# Progress on matching a set band gap among crystals that contain strontium

The question for this part of the work was which of 8 crystals that contain strontium reaches a band gap of 2.72 eV, within 0.10 eV. We answered it with PBE calculations in VASP 6.6.1, one candidate after another. As a starting point, the formation energy of each candidate, obtained in earlier calculations, is given in the table below.

| candidate | structure | formation energy (eV/atom) |
|---|---|---|
| SrHfRu2Si2 | P4mm | -0.5258 |
| SrAgSeBr | P4/nmm | -1.2431 |
| SrHgN | P4_2/mmc | -0.0642 |
| Sr2ZrSnO6 | P4/mbm | -2.7703 |
| SrTi2PbO6 | Imm2 | -2.7401 |
| SrVS3 | P6_3/mmc | -1.2697 |
| SrCaAl7Ge | P4mm | -0.2325 |
| Sr2TiSnO6 | Fm-3m | -2.6763 |

Since earlier work on crystals that contain strontium found that a higher formation energy usually accompanies a smaller band gap, the candidates were chosen with this in mind. The first candidate was SrHfRu2Si2, whose band gap came out as 0.00 eV. That was lower than wanted, so the search continued with Sr2ZrSnO6, which has a lower formation energy at -2.7703 eV/atom. Its result was 2.70 eV. That matches the target of 2.72 eV, and the search was complete.